The question addressed here is which biaxial strain in the (0001) plane gives Ti (hcp) a basal-plane product of resistivity and mean free path of 13.5 ×10⁻¹⁶ Ω m², to within 0.1 ×10⁻¹⁶ Ω m². Runs are carried out with PBEsol in VASP 6.6.1. Runs may be carried out at -3.6, -2.4, -1.2 and 0 %, and at no other settings.

The search begins at -3.6 %, where the value is 14.0 ×10⁻¹⁶ Ω m².

Next is -1.2 %, which gives 12.8 ×10⁻¹⁶ Ω m². It was chosen because the first run, at an extreme of the range, gave a value above the target, so only one side of the range was left to search.

A straight line through the last two runs reaches the target at about -2.6 %. The nearest available setting is -2.4 %, which gives 13.5 ×10⁻¹⁶ Ω m².

The target is reached to within tolerance, and the search ends.